In this example we search among 11 crystals that contain nickel. The goal is a mean nearest-neighbour distance of 2.697 Å, within 0.020 Å. We run PET-OMat-S calculations in UPET 0.3.1, one candidate after another. Each candidate has a known mean atomic mass. The following table lists them.

```
candidate   structure  mean atomic mass (u)
Ni2AuPtSi2       P3m1                  94.3
Zr2NiPdSn2      P-4m2                  97.5
Ni2BC              Cc                  35.1
NiRu5          Pmn2_1                  94.0
Ti2NiMo        P4/mmm                  62.6
Ni3Au2Sn2        C2/m                 115.3
NiAu3Sn4         P2/m                 140.6
Ni4SiGe3           Pm                  60.1
VCo2NiSi2      P2_1/m                  47.3
NiRu2       CdI2 type                  86.9
MnZn2NiTe4       Pmm2                  94.3
```

We can use earlier results for crystals that contain nickel. In these, a higher mean atomic mass usually comes with a larger mean nearest-neighbour distance. So the mean atomic mass helps us choose.

We start with NiRu5. The calculation gives 2.616 Å. The result is below what we want. We turn to Zr2NiPdSn2, which has a higher mean atomic mass of 97.5 u. Its calculation gives 2.693 Å. That is a match. The crystal meets the target of 2.697 Å, and the search ends after two runs.